### A crystal with a chosen density of states near the Fermi level among crystals that contain indium

The task is to find which of 10 crystals that contain indium has a density of states near the Fermi level of 1.15 states/eV per atom, within 0.02 states/eV per atom. The density of states near the Fermi level is calculated for one candidate at a time, with PBEsol in PySCF. The mean atomic mass needs no calculation here. The known values are listed below.

| candidate | structure | mean atomic mass (u) |
|---|---|---|
| KHf2InSe6 | Amm2 | 98.5 |
| InAuTe2 | P3m1 | 141.7 |
| InAu | P4/mmm | 155.9 |
| In2AuP3 | P3m1 | 86.6 |
| InBi | rock salt | 161.9 |
| ScIn3 | Cu3Au type | 97.4 |
| YbInAu2 | Heusler | 170.5 |
| ScInCu2 | Heusler | 71.7 |
| InSb | rock salt | 118.3 |
| InH2F | P4/mmm | 34.0 |

Among crystals that contain indium, a higher mean atomic mass mostly goes with a higher density of states near the Fermi level. Earlier results show this. The choice of candidate follows from it. First candidate: InSb. The calculation gives 0.61 states/eV per atom. That is too low. The next candidate has a higher mean atomic mass. It is YbInAu2, with a mean atomic mass of 170.5 u. It gives 1.14 states/eV per atom. This is the crystal sought. The search is complete.